**Which pressure yields the wanted lattice parameter a for WMoP2Br2 (P-6m2)**

The lattice parameter a of WMoP2Br2 (P-6m2) should come to 3.2239 Å, within 0.0010 Å. The pressure that achieves this is sought with rev-vdW-DF2 in Quantum ESPRESSO 7.5. The available settings are 0, 0.5, 1 and 1.5 GPa, and nothing in between can be run.

At 0.5 GPa, the first result is 3.2198 Å.

So far the result is too low, and pressure usually shortens the lattice parameters. That points to 0 GPa, which gives 3.2269 Å.

No setting hits the target. 0 GPa and 0.5 GPa are neighbours, and 3.2239 Å lies between their results, but neither result is within the tolerance. Closest is 0 GPa, with 3.2269 Å. A straight line between the two reaches 3.2239 Å at about 0.21 GPa.